Calculations with PBE, run in VASP, are used here to find which of 12 crystals that contain tin has an elastic constant C33 of 417.49 GPa, within a tolerance of 8.00 GPa, testing one candidate at a time. The table below gives the volume per atom for each candidate, taken from earlier calculations.

| candidate | volume per atom (Å³) |
|---|---|
| SnCO4 (I-4) | 13.139 |
| CaSnBi2O6 (R-3) | 15.622 |
| Ti2SnPbO6 (R-3) | 15.916 |
| LaPt2Sn (P4/mmm) | 21.880 |
| SnPbTeS (P4/mmm) | 30.673 |
| Sn4PbSe5 (I4/mmm) | 28.240 |
| Si9Sn (R3m) | 21.772 |
| TiSnPb2O6 (P4/mmm) | 13.289 |
| SiSn3O8 (R-3) | 10.440 |
| MgSnN2 (I-42d) | 14.325 |
| Li2SnTeO6 (R3) | 10.760 |
| Ag2Sn3 (P-3m1) | 25.257 |

In earlier results for crystals that contain tin, the volume per atom and the elastic constant C33 have mostly moved in opposite directions, so that a larger volume per atom meant a lower elastic constant C33. The search follows this trend.

Starting with Si9Sn, we find an elastic constant C33 of 169.77 GPa.

Too low, so we move to a smaller volume per atom. The choice is SiSn3O8, whose volume per atom is 10.440 Å³, and its result is 413.78 GPa.

The target of 417.49 GPa has now been reached closely enough, and this crystal ends the search after two runs.